# Which of the crystals that contain tin has the degree of spin polarisation near the Fermi level we want?

Which of 12 crystals that contain tin has a degree of spin polarisation near the Fermi level of 37.32 %, within 2.00 %? I calculate the degree of spin polarisation near the Fermi level with LDA in VASP, one candidate at a time. All calculations start from structures relaxed with another method, PBE.

The mean atomic mass is known for all candidates. The table below shows it.

| candidate | structure | mean atomic mass (u) |
|---|---|---|
| Ga2Co3Sn2 | Cm | 79.1 |
| RuSnPb2O6 | P4/mmm | 73.0 |
| Mn3Co3Sn2 | Amm2 | 72.4 |
| Co3Cu3Sn2 | R-3m | 75.6 |
| MnGeSn | P4/nmm | 82.1 |
| Mn3Al3IrSn | P-6m2 | 69.6 |
| Mn2FeSnC | P4/mmm | 59.3 |
| VCo2Sn | Heusler | 71.9 |
| Na2MnSnTe4 | Cm | 91.3 |
| Ni3Sn | R-3m | 73.7 |
| VSiSnC | Pmm2 | 52.4 |
| La2CoSnO6 | Fm-3m | 55.1 |

In earlier results for crystals that contain tin, the mean atomic mass and the degree of spin polarisation near the Fermi level mostly rise together: a higher mean atomic mass usually means a higher degree of spin polarisation near the Fermi level. I let this guide the search.

The first candidate is Mn3Al3IrSn, and its degree of spin polarisation near the Fermi level comes out as 9.15 %. Too low. The next candidate should have a higher mean atomic mass, so I pick MnGeSn (82.1 u), which gives 38.27 %. So this crystal is the one I wanted, and I stop here.